Question: which strain along [100] under uniaxial stress gives SrHfO3 (I4/mcm) a band gap of 5.79 eV, within 0.01 eV? It is answered by runs with HSE06@PBE in GPAW. The crystal structures were relaxed beforehand with another method, PBE. The setting must be one of 0, +0.75, +1.5 and +2.25 %, as no other runs are possible.

A first calculation at 0 % yields 5.84 eV. At the outermost setting the value was already too high. The remaining settings therefore all lie on one side, and +1.5 % comes next, giving 5.74 eV. A straight line through the last two runs reaches the target at about +0.75 %. The nearest available setting is +0.75 %, which gives 5.79 eV. Here the result meets the target of 5.79 eV within the tolerance, and the search is finished.